The question addressed here is which of 12 arsenic-doped crystals that contain tellurium has a change in volume per atom of -2.4 %, within 0.1 %. The change in volume per atom is calculated for one candidate at a time with rev-vdW-DF2 in Quantum ESPRESSO.

The table below lists the distance to the site's neighbours of every candidate, taken from earlier calculations.

```
candidate	crystal structure	defect	mean distance to neighbours (Å)
GeBi2Sb2Te7	P3m1	As-doped, cell of 36 atoms	2.928
GeBi2Te4	R-3m	As-doped, cell of 28 atoms	2.948
ScGe2SbTe5	P3m1	As-doped, cell of 36 atoms	2.892
W2TeS3	P3m1	As-doped, cell of 24 atoms	2.554
WMoTe3S	P3m1	As-doped, cell of 24 atoms	2.570
WMoTe2SeS	P3m1	As-doped, cell of 24 atoms	2.533
Mo2Te3Se	P3m1	As-doped, cell of 24 atoms	2.553
WMoTeS3	P3m1	As-doped, cell of 24 atoms	2.562
TiMoTe2Se2	P3m1	As-doped, cell of 24 atoms	2.503
W2Mo2Te3S5	P3m1	As-doped, cell of 36 atoms	2.585
Ge2Bi2Te5	P-3m1	As-doped, cell of 36 atoms	2.922
Pt3Te2Se2S2	P3m1	As-doped, cell of 36 atoms	2.547
```

Earlier results for arsenic-doped crystals that contain tellurium show that those with a larger distance to the site's neighbours mostly have a smaller change in volume per atom, and this tendency guides the choice of candidates.

Starting with As-doped WMoTe2SeS, the calculated change in volume per atom amounts to -1.0 %.

This result is too high, so a crystal with a larger distance to the site's neighbours is taken next: As-doped ScGe2SbTe5, whose distance to the site's neighbours is 2.892 Å. It gives -1.5 %.

Since the value exceeds the target, the search turns to a crystal with a larger distance to the site's neighbours, namely As-doped GeBi2Te4 (2.948 Å). The result is -2.5 %.

The value lies within the tolerance of the target, and the crystal sought has been identified after three runs.